### A crystal with the target lattice parameter a among crystals of space group Im-3

The aim of this search is a lattice parameter a of 8.40 Å within 0.08 Å among 12 crystals of space group Im-3. The lattice parameter a of each candidate was calculated individually with PBE in VASP 6.6.1. For all candidates, the mean atomic mass is known beforehand. The values are listed below.

| candidate | mean atomic mass (u) |
|---|---|
| HoNi4Ge12 | 75 |
| DyFe4Sb12 | 109 |
| LaRu4P12 | 54 |
| DyFe4P12 | 45 |
| La12Co6Pb | 117 |
| LaRu4As12 | 85 |
| LaMn4Bi12 | 169 |
| NdFe4As12 | 75 |
| LaFe4Sb12 | 107 |
| NaFe4Sb12 | 100 |
| LaRu4Sb12 | 118 |
| RhSb3 | 117 |

In earlier results for crystals of space group Im-3, the ones whose mean atomic mass is higher mostly have a lattice parameter a that is larger. This trend, which I apply only within crystals of space group Im-3, guided the choice. Starting with LaRu4Sb12, I obtain 9.38 Å. The value is above the target. Moving to a lower mean atomic mass, I calculated HoNi4Ge12, whose mean atomic mass is 75 u, and found 8.38 Å. HoNi4Ge12 meets the target with 8.38 Å, after two runs.